Which of 11 crystals that contain tungsten has a maximum zone-centre phonon frequency without LO shift of 202.2 cm⁻¹, within 20.0 cm⁻¹? To find out, I calculated the maximum zone-centre phonon frequency without LO shift with MACE-MPA-0 in MACE 0.3.16 for one candidate after another. Earlier calculations give the volume per atom for all candidates. I list them below.

| candidate | structure | volume per atom (Å³) |
|---|---|---|
| CuW | P4/mmm | 13.985 |
| CoPtW6 | P4/mmm | 15.137 |
| NbAl5AgW2 | Fmm2 | 15.858 |
| NaCrWS4 | P2/m | 20.205 |
| Ta2NbW3 | Cmm2 | 17.154 |
| RuWN2 | P4/mmm | 10.042 |
| WMoSi4 | C2/m | 13.534 |
| WSiC2 | I-42d | 11.682 |
| CrW2As2C | Amm2 | 13.986 |
| NbCr2WN2 | P4mm | 11.048 |
| Ta5W3C8 | R-3m | 10.911 |

The choice of candidates follows earlier results for crystals that contain tungsten: there, those whose volume per atom is larger mostly have a maximum zone-centre phonon frequency without LO shift that is lower.

First I calculated Ta5W3C8 and got 608.0 cm⁻¹. Since the result was too high, the next candidate needed a larger volume per atom. I chose Ta2NbW3, with 17.154 Å³, and got 189.0 cm⁻¹. With this result within the tolerance, the search is over after two runs, and this is the crystal I was after.